### Searching crystals that contain nitrogen for a target band gap

Among 13 crystals that contain nitrogen, we look for one with a band gap of 2.8 eV within 0.1 eV, calculating the band gap with HSE06@PBE in GPAW 26.7.0 for one candidate at a time. The crystal structures come from an earlier relaxation with PBE. For all candidates, the mean atomic mass is known in advance, as the following table shows.

```
candidate          mean atomic mass (u)
SiGeC4N8 (P-43m)                   18.6
YAl2In3N6 (Cm)                     47.6
Hf5SnN8 (R-3m)                     80.2
YAlGa4N6 (P3m1)                    39.9
Al4P3N (P-43m)                     26.9
AlGa7N8 (P3m1)                     39.2
YAlBN3 (P3m1)                      28.1
Y3AlN4 (P-43m)                     43.7
Ge2SiN4 (spinel)                   32.8
YAl4BN6 (P3m1)                     24.3
Sr6BiSbN2 (Fm-3m)                  88.4
Zr5SiN8 (F-43m)                    42.6
Ba2H3Se6N (P-62m)                  63.8
```

Earlier results establish a rule that holds for crystals that contain nitrogen: as the mean atomic mass rises, the band gap mostly falls. This rule steers the search.

1. Our first calculation, for AlGa7N8, gives a band gap of 3.2 eV.
2. To bring the result down, we take a crystal with a higher mean atomic mass, namely YAl2In3N6 at 47.6 u. Its result is 1.8 eV.
3. A straight line through the last two results puts the target at a mean atomic mass of about 41.6 u. Of the remaining candidates, Zr5SiN8 comes closest, with 42.6 u, and gives 1.9 eV.
4. The value falls short of the target, so we move to YAlGa4N6, whose mean atomic mass of 39.9 u is lower. It gives 2.9 eV.

With this value within the tolerance, the search has found its crystal after four runs.